Candidates from films that contain oxygen for a required ionisation energy

Search over 14 films that contain oxygen for an ionisation energy of 8.937 eV, to within 0.200 eV. Calculations: HSEsol in VASP 6.6.1, one crystal at a time. Geometries: taken from a prior relaxation with PBE. From previous calculations, the band gap of each candidate is as follows.

```
candidate        crystal structure                     film  band gap (eV)
MgSnO3(0001)                     –  10 Å, Mg at the surface          4.487
TiSiO4(100)                 Pmn2_1                    8.5 Å          3.743
MgZnSn2O6(0001)                  –  10 Å, Zn at the surface          4.074
CaV2O6(010)                   C2/m                    7.3 Å          4.411
BaMgAg2O4(001)                   –   9 Å, Mg at the surface          1.891
MgCdSn2O6(0001)                  –  10 Å, Cd at the surface          3.564
HfTiO4(100)                 Pmn2_1                    5.9 Å          5.729
Ba2Sr3O5(001)                    –  13 Å, Ba at the surface          2.174
TiO2(100)                        –    9 Å, O at the surface          3.926
Al2O3(0001)                   R-3c                    4.4 Å          4.896
MgO(001)                 rock salt                   12.7 Å          5.007
CaHfTeO2(100)                 I4mm                    7.6 Å          1.797
CeO2(111)                 fluorite                    6.3 Å          3.373
CaMgSn2O6(0001)                  –  10 Å, Ca at the surface          3.824
```

Earlier results for films that contain oxygen show that those with a larger band gap mostly have a higher ionisation energy. Used this to choose the next candidate.

Started with MgCdSn2O6(0001). Its ionisation energy comes out at 6.892 eV.

The value is too low, so the next pick has a larger band gap. Al2O3(0001), with 4.896 eV, gives 6.808 eV.

Against the rule of thumb, Al2O3(0001) ends up further from the target. Evidently the band gap alone does not decide it. Continuing the search. Result below target. Next candidate HfTiO4(100), whose band gap of 5.729 eV is larger. It gives 8.760 eV.

Match found: this is the crystal that was looked for. Search closed.